This search varies the thickness of a film with (110) faces for GaN (zinc blende). The target is a minimum direct gap of 1.784 eV, give or take 0.010 eV. The calculations use PBEsol in the unnamed code. The settings available for runs are 6.4, 8, 9.5 and 11.1 Å, and no others.

The first run, at 9.5 Å, gives 1.657 eV. This lies below the target. A second run at 8 Å should show which way to go. It yields 1.664 eV. The direction was right, the step too short. So we continue to 6.4 Å. The result is 1.789 eV. This is close enough to the target of 1.784 eV. The search is complete.